For CaCd2As2 (P-3m1), the biaxial strain in the (0001) plane is to be found at which the maximum zone-centre phonon frequency without LO shift equals 178.3 cm⁻¹ to within 0.7 cm⁻¹. The question is answered by calculations with PBE, using VASP. No settings other than -1.5, 0, +1.5 and +3 % were considered in the calculations.

First, a run at +1.5 % is performed, giving 173.6 cm⁻¹. The value is too low. Since one run does not show which way to go, a second run is made at -1.5 %. It gives 182.3 cm⁻¹. By a linear estimate from the last two runs, the target lies at about -0.1 %. The run is made at the nearest available setting, 0 %, and gives 178.2 cm⁻¹. The target 178.3 cm⁻¹ is thereby reached within the tolerance, and no further runs were made.